Which of 12 crystals that contain tellurium reaches a band gap of 3.461 eV, within 0.030 eV? Each candidate is calculated in turn with PBE0@PBE in GPAW 26.7.0. All structures used here had previously been relaxed with PBEsol.

The mean atomic mass of each candidate is already known and is listed below.

```
candidate,mean atomic mass (u)
Be4TeS3 (P-43m),32.48
Mg2TeS (P3m1),52.07
Be4Te3S (P-43m),56.36
Zn6Te3SeS2 (P-4m2),76.51
Be4TeSe3 (P-43m),50.07
Zn2TeS (R3m),72.60
Mg2TeS (R3m),52.07
GeTe2O6 (P2_1/c),47.09
Mg7ZnTe2Se6 (Amm2),60.28
SrTe (rock salt),107.61
Mg7PbTe2Se6 (Amm2),69.15
ZnCdSiTe4 (I-4),102.33
```

Earlier results for crystals that contain tellurium show that those with a higher mean atomic mass mostly have a smaller band gap. The choice of candidate follows this rule.

1. First, Mg7ZnTe2Se6 is calculated, giving 3.273 eV.
2. This result is too low, so a crystal with a lower mean atomic mass is taken next: Be4Te3S, with a mean atomic mass of 56.36 u. It gives 3.154 eV.
3. For Be4Te3S, the result departs from the target despite the rule of thumb. The mean atomic mass is evidently not the only factor, and the search proceeds. Since the result is too low, GeTe2O6 is taken next, with its lower mean atomic mass of 47.09 u. It gives 5.843 eV.
4. Since the result is too high, Mg2TeS (R3m) is taken next, with its higher mean atomic mass of 52.07 u. It gives 2.931 eV.
5. Since the result is too low, Be4TeSe3 is taken next, with its lower mean atomic mass of 50.07 u. It gives 3.440 eV.

The result meets the target of 3.461 eV within the tolerance, so this is the crystal sought.